We want to find, among 12 crystals that contain aluminium, a crystal whose formation energy is -1.21 eV/atom, allowing 0.10 eV/atom. The formation energy is calculated for one candidate after another with PBE in ABINIT. For every candidate we already have the mean atomic mass, and the table gives it.

```
candidate   structure  mean atomic mass (u)
GaAl3N4        Pmc2_1                  25.8
AlGaIn2Sb4       P3m1                 101.7
ScAlN2           P3m1                  25.0
InAlN2            R3m                  42.5
AlGa2InP4        Aem2                  50.6
YAlO3        P6_3/mmc                  32.8
ScAl2InN4        Ama2                  33.7
Al5AgS8         F-43m                  35.7
AlGaSbAs         P3m1                  73.3
TiAlRu2        P4/mmm                  69.2
TaAlO4           P2/c                  45.3
AlGa2In3N6         Cm                  49.6
```

Earlier results for crystals that contain aluminium show that those with a higher mean atomic mass mostly have a higher formation energy, and this guides the choice.

For InAlN2, the first candidate, the formation energy is -0.52 eV/atom.

We are above the target, so we move to a lower mean atomic mass and take GaAl3N4 (25.8 u). The result is -1.17 eV/atom.

This is the crystal we were looking for, and the search ends here.